### How to set the strain along [001] under uniaxial stress so that Ga2AsP (P-4m2) reaches a chosen volume per atom

We want the strain along [001] under uniaxial stress at which Ga2AsP (P-4m2) has a volume per atom of 21.29 Å³, give or take 0.01 Å³. The runs below use PBEsol in VASP 6.6.1. You can't pick an arbitrary value here. Runs are possible only at -0.5, 0, +0.5 and +1 %.

Starting at 0 %, the run gives 21.33 Å³. The value so far is too high. Since stretching a crystal usually gives it more volume, the next setting to try is -0.5 %, and that gives 21.29 Å³. That is within the tolerance, so the search stops here.